# Which biaxial strain in the (001) plane gives the wanted density for FeCo (CsCl type)

I want the biaxial strain in the (001) plane at which the density of FeCo (CsCl type) reaches 8.31 g/cm³, within 0.02 g/cm³. I calculate it with PBE in SIESTA 5.4.2. I can only run the calculation at -2, -1, 0, +1 and +2 %.

The first run, at 0 %, gives 8.21 g/cm³. So far the result is too low. I know that stretching a crystal usually lowers its density. That points to -2 %, and there I got 8.38 g/cm³.

A linear estimate gives about -1.2 %. I take -1 %, the nearest setting, and get 8.31 g/cm³. This is close enough to 8.31 g/cm³. The search ends after three runs.

All runs described above are listed below in the order I made them.

| strain (%) | density (g/cm³) |
|---|---|
| 0 | 8.21 |
| -2 | 8.38 |
| -1 | 8.31 |